# Search over share of O replaced by Br for a target lattice parameter a of Al2O3 (R-3c)

The task is to find the share of O replaced by Br at which the lattice parameter a of Al2O3 (R-3c) reaches 4.8362 Å, within 0.0200 Å. This is determined by calculations with MACE-MPA-0+D3(BJ) in MACE. Runs are limited to 0, 2.38, 4.17 and 16.67 %.

The search starts at 4.17 %, with a result of 4.8702 Å.

This is above the target. Since one run does not show which direction to take, a second run is made at 16.67 %. It gives 5.0996 Å.

A straight line through the last two runs reaches the target at about 2.3 %. The nearest available setting is 2.38 %, which gives 4.8289 Å.

This meets the target of 4.8362 Å within the tolerance, and the search stops here.

For reference, the runs are tabulated below in the order in which they were carried out.

| share replaced (%) | a (Å) |
|---|---|
| 4.17 | 4.8702 |
| 16.67 | 5.0996 |
| 2.38 | 4.8289 |